There are 13 crystals of two elements to choose from, and the target is a shear modulus of 80.3 GPa, within 5.0 GPa. Each candidate gets its own GFN1-xTB calculation in tblite.

Earlier calculations already give the volume per atom of each candidate, as the table shows.

```
candidate  structure  volume per atom (Å³)
Rh7W           Fm-3m                 14.42
V4C3            Cmmm                  9.70
Ge3Sn2            Cm                 27.35
Ge3Sn           Fmm2                 27.25
Ge11Pb          P3m1                 25.55
Ge7Sn5            P3                 27.42
Si5Ge7            P3                 23.31
SiSn        P6_3/mmc                 27.23
NbW6            Fmmm                 16.92
ZrSe2           Pa-3                 23.38
SiSn3           Fmm2                 32.09
Nb7Au          Im-3m                 17.77
TaW6            Fmmm                 17.02
```

For crystals of two elements, earlier calculations suggest that the shear modulus is mostly lower when the volume per atom is larger. The choice of candidates follows that trend.

First up is Ge7Sn5, with a result of 24.6 GPa. Below the target, then. Next in line is Nb7Au, chosen for its smaller volume per atom of 17.77 Å³, and it gives 49.2 GPa. To bring the value up, a crystal with a smaller volume per atom is chosen: V4C3, at 9.70 Å³. It gives 82.1 GPa. This is the crystal the search was looking for, found after three runs.